# Search for a wanted ionisation energy among films with (100) faces

Out of 8 films with (100) faces, one with an ionisation energy of 5.94 eV is wanted, within 0.05 eV. The ionisation energy of each candidate is calculated separately, with PBE in SIESTA. Before these calculations, the structures were relaxed with PBEsol. Previous calculations provide the band gap for all candidates, summarised here.

```
candidate       crystal structure                    film  band gap (eV)
YNbO4(100)                   P2_1                  10.2 Å            2.8
GaInS2(100)                Pmn2_1                   7.6 Å            1.1
TiCdCu2S4(100)              I-42m                   5.4 Å            1.4
Si5S2O8(100)                    –  10 Å, S at the surface            0.7
Sr2LiReO6(100)               I4/m                  11.0 Å            0.7
ZnCd2S3(100)                   C2                  12.0 Å            2.0
Zn2SeS(100)                Pmn2_1                   7.8 Å            2.8
Ga3In2As5(100)              I-4m2                   8.2 Å            1.0
```

Among films with (100) faces, a larger band gap has mostly gone together with a higher ionisation energy in earlier results, and the search uses this to choose the next candidate. We start with YNbO4(100), which gives 6.57 eV. The result is above the target. We therefore move to a crystal with a smaller band gap, namely ZnCd2S3(100) (2.0 eV), which gives 6.03 eV. That is too high. A candidate with a smaller band gap is needed, so TiCdCu2S4(100) (1.4 eV) comes next and gives 5.94 eV. The result lies within the tolerance, which makes this the crystal the search set out to find.